The question here is which of 14 bismuth-doped crystals has a change in volume per atom of 7.788 %, within 0.100 %. The change in volume per atom is calculated one candidate at a time with PBEsol in VASP 6.6.1. The table below gives the distance to the site's neighbours of the candidates, as obtained in earlier calculations.

| candidate | crystal structure | defect | mean distance to neighbours (Å) |
|---|---|---|---|
| Si3Ge3Sn2 | P3m1 | Bi-doped, cell of 32 atoms | 2.6843 |
| GeO2 | P4_2/mnm | Bi-doped, cell of 24 atoms | 2.1326 |
| La3Si2 | P4/mbm | Bi-doped, cell of 30 atoms | 2.8019 |
| KSnAs | P6_3mc | Bi-doped, cell of 24 atoms | 2.7917 |
| Ti2NbN3 | I4/mmm | Bi-doped, cell of 30 atoms | 2.2950 |
| Zn3CdS4 | P-43m | Bi-doped, cell of 32 atoms | 2.7130 |
| TaNbP2 | Pmm2 | Bi-doped, cell of 32 atoms | 2.7069 |
| La4Sb3 | I-43d | Bi-doped, cell of 28 atoms | 3.3567 |
| ZrTiO4 | I-4m2 | Bi-doped, cell of 30 atoms | 2.1961 |
| CdSnP2 | I-42d | Bi-doped, cell of 32 atoms | 2.6798 |
| Si2Sn | Pm | Bi-doped, cell of 24 atoms | 2.7514 |
| Si2GeC | P3m1 | Bi-doped, cell of 36 atoms | 2.5669 |
| SiC | P6_3mc | Bi-doped, cell of 32 atoms | 2.1509 |
| Y3ScO6 | R3 | Bi-doped, cell of 30 atoms | 2.3713 |

Since earlier results for bismuth-doped crystals show that a larger distance to the site's neighbours mostly goes with a smaller change in volume per atom, the distance to the site's neighbours serves as a guide in this search.

The first candidate is Bi-doped ZrTiO4, and its change in volume per atom comes out as 4.499 %.

This is too low, so a crystal with a smaller distance to the site's neighbours is next: Bi-doped GeO2, whose distance to the site's neighbours is 2.1326 Å. It gives 7.840 %.

The search is complete after two runs, with this crystal as the result.